We wanted to find the pressure at which SiGeO4 (Imm2) had a volume per atom of 15.5 Å³, give or take 0.2 Å³. For that we ran PET-MAD-S 1.6 in UPET. Only the settings 0, 2.5, 5 and 7.5 GPa are admissible for the calculations.

We started at 0 GPa and got 18.6 Å³.

At this point the value was too high. We knew that pressure lowers the volume per atom, so we moved to 2.5 GPa, which gave 17.5 Å³.

We drew a straight line through the last two points, which hit the target near 7.0 GPa. We ran at 7.5 GPa, the closest setting we had, and got 15.5 Å³.

That fell inside the tolerance, and we were done after three runs.